We calculate the mean nearest-neighbour distance of 14 crystals that contain platinum one after another, with PBE in VASP 6.6.1, until one lands within 0.0100 Å of 2.6132 Å. Already known for each candidate is the mean atomic mass, listed here:

```
candidate     structure  mean atomic mass (u)
In3Pt2Sn            R3m                 142.2
AlAuPt10AsP        Pmm2                 162.9
PtIrSi4          P4/mmm                  83.3
PtSi          NiAs type                 111.6
Fe4Co3Pt         P4/mmm                  74.4
MnPtSe2           P-3m1                 102.0
Ta6PdPt          P4/mmm                 173.4
Cu3Pt2         P6_3/mmc                 116.2
Pt4Si3Sn3         P-6m2                 122.1
Al6CuPt2         I4/mmm                  68.4
Pd3PtSi4             Pm                  78.3
NiPtRu2Si3Ge         Pm                  76.6
AlPt2            I4/mmm                 139.0
CuPt            WC type                 129.3
```

For crystals that contain platinum, earlier results link a higher mean atomic mass to a larger mean nearest-neighbour distance in most cases. The search uses this to pick candidates.

For Al6CuPt2, the first candidate, the calculation gives 2.5430 Å. The result stays under the target. The next candidate, PtIrSi4, has a higher mean atomic mass (83.3 u) and gives 2.4826 Å. For PtIrSi4, the value moves the wrong way. The mean atomic mass alone does not settle the outcome. Since the value is too low, we choose Cu3Pt2, whose mean atomic mass is higher at 116.2 u. Its result is 2.5225 Å. The result falls short of the target. We move to a higher mean atomic mass and pick In3Pt2Sn (142.2 u), which gives 2.8019 Å. The linear estimate from the last two results is a mean atomic mass of about 124.6 u. The nearest remaining candidate is Pt4Si3Sn3, at 122.1 u, which gives 2.6191 Å. That is within the tolerance, so this crystal is the one sought. The search stops here.